The search here runs through 13 crystals of space group R-3m that contain tellurium, looking for an elastic constant C12 of 13.2 GPa within 1.0 GPa. Each candidate is calculated in turn with PET-OMAD-S, using UPET 0.3.1. Earlier calculations already give the formation energy of each candidate, as the table shows.

```
candidate  formation energy (eV/atom)
Bi3Sb2Te5                     -0.0672
LiYTe2                        -1.3237
ZnPbTe2                       -0.2512
Zn2TeSe                       -0.2787
RbLuTe2                       -1.1584
CsYTe2                        -1.4096
AgBiTe2                       -0.1394
Sn4TeS3                       -0.4072
HgPbTe2                       -0.1916
Ge4TeS3                       -0.2088
TlSbTe2                       -0.2003
CdPbTe2                       -0.3187
Ga2TeS                        -0.2831
```

Among crystals of space group R-3m that contain tellurium, a higher formation energy has mostly gone together with a higher elastic constant C12 in earlier results, and that pattern guides the search.

The first candidate is Ga2TeS, and its elastic constant C12 comes out as 51.3 GPa. Since the value is above the target, CsYTe2 follows, its formation energy of -1.4096 eV/atom being lower. It returns 13.0 GPa. That matches the target of 13.2 GPa, so this crystal is the one sought.